Searching crystals of two elements for a given refractive index

Which of 13 crystals of two elements has a refractive index of 2.831, within 0.050? This is answered by calculating the refractive index of one candidate at a time, with PBEsol in the unnamed plane-wave code.

For each candidate, the minimum direct gap is already known from previous calculations. These values are listed below.

| candidate | structure | minimum direct gap (eV) |
|---|---|---|
| MgC2 | C2/m | 3.51 |
| Al2O3 | C2/m | 4.83 |
| LiC | Immm | 3.43 |
| CdP2 | Pna2_1 | 1.67 |
| SiO2 | P6_522 | 5.89 |
| Si3N4 | Fd-3m | 3.32 |
| GeC | P3m1 | 3.14 |
| KH | rock salt | 3.25 |
| MgSe | rock salt | 2.50 |
| SiO2 | rutile | 5.35 |
| NaI | rock salt | 3.59 |
| TiO2 | P4_2/mnm | 1.87 |
| GeS2 | I-42d | 2.56 |

Among crystals of two elements, earlier results suggest that the refractive index mostly falls as the minimum direct gap rises. The search uses this to choose the next candidate. The search starts with Si3N4, whose refractive index turns out to be 2.305. That is below the target. The next candidate therefore has a smaller minimum direct gap: TiO2, at 1.87 eV, which gives 2.808. It matches the target of 2.831, so the search ends here.